The task is to find the share of Cl replaced by I at which the lattice parameter a of LiCl (rock salt) reaches 5.8894 Å, within 0.0400 Å. This is answered by calculations with PBEsol in ABINIT 10.8.3. Only the settings 0, 25, 50, 75 and 100 % are available for the runs.

At 50 %, the first calculation yields 5.5705 Å.
The value is too low, but the direction in which to move is not yet known. A second run is therefore made at 25 %, giving 5.3468 Å.
A straight line through the last two runs reaches the target at about 86 %. The nearest available setting is 75 %, which gives 5.7527 Å.
Taking the last two runs and assuming a straight line, the target is expected near 92 %. The nearest possible setting is 100 %, and it gives 5.9060 Å.
The result agrees with the target of 5.8894 Å within the tolerance, so the search is complete after four runs.